For ZrTe2 (CdI2 type), we vary the biaxial strain in the (0001) plane until the density matches 6.88 g/cm³ to within 0.01 g/cm³, calculated with PBE+D3(BJ) in GPAW. Calculations are available only at -0.5, 0, +0.5 and +1 %.

The first run, at 0 %, gives 6.82 g/cm³. -0.5 % is chosen next because the value is too low and stretching a crystal usually lowers its density. This run gives 6.87 g/cm³. This value falls inside the tolerance, which concludes the search.